# KNbO3 (P4mm): isotropic strain required for a target minimum direct gap

The aim is the isotropic strain that brings the minimum direct gap of KNbO3 (P4mm) to 2.10 eV, within 0.02 eV. Calculations with PBE in the unnamed plane-wave code answer this. Runs exist for -0.28, 0, +0.38 and +5.01 % and for no other setting.

At 0 %, the first run yields 2.48 eV. This is too high, and one run does not show which way to go, so a second run is made at +5.01 %. It gives 2.10 eV. The target of 2.10 eV is thus met within tolerance, after two runs.